Question: at what biaxial strain in the (001) plane is the in-plane stress of MnNiO2 (P2/m) equal to 4.28 GPa, within 0.80 GPa? Method: PET-OMat-S calculations with UPET. The choice is limited to -3, -1.5, +1.5 and +3 %, the only settings at which runs can be made.

The search begins at +3 %, which gives 6.68 GPa. The value is too high. Since more stretching needs more tensile stress, the next setting to try is +1.5 %, which gives 3.81 GPa.

The result is within the tolerance, so no more runs are needed. The search took two runs. An interpolation between the runs puts exactly 4.28 GPa at about +1.75 %.